Among 10 crystals that contain iron, which one has a mean nearest-neighbour distance of 2.204 Å, within 0.030 Å? We calculate the mean nearest-neighbour distance one candidate at a time with PBEsol in GPAW 26.7.0.

Here is the mean atomic mass for each candidate, known before we start:

```
candidate   structure  mean atomic mass (u)
CsFe2As2       I4/mmm                  78.9
FePd        CsCl type                  81.1
Fe2SbTe         P-6m2                  90.3
FeCuPt2        P4/mmm                 127.4
MnFe2            C2/m                  55.5
FeB2             Pnma                  25.8
Fe3NiP4            Pm                  43.8
FeNi6Pt        P4/mmm                  75.4
ZrFe6SiGe5      P-6m2                  62.9
FeH2SO5          C2/c                  18.9
```

So, going by earlier results for crystals that contain iron, a higher mean atomic mass mostly means a larger mean nearest-neighbour distance, and that is how the candidate is chosen.

1. The first calculation is for FeH2SO5, and the result is 1.393 Å.
2. We're below the target, so we pick CsFe2As2, whose mean atomic mass of 78.9 u is higher. That gives 2.571 Å.
3. A straight line through the last two results puts the target at a mean atomic mass of about 60.2 u. Among the candidates left, ZrFe6SiGe5 comes nearest with 62.9 u, and it gives 2.457 Å.
4. Following a straight line through the last two results lands at a mean atomic mass near 27.4 u. FeB2, at 25.8 u, is the nearest remaining match, and it gives 1.831 Å.
5. The linear estimate from the last two results is a mean atomic mass of about 47.9 u. Of those left, Fe3NiP4 is nearest, with 43.8 u, and it comes out at 2.205 Å.

That matches the target of 2.204 Å, so this is the crystal the search was after.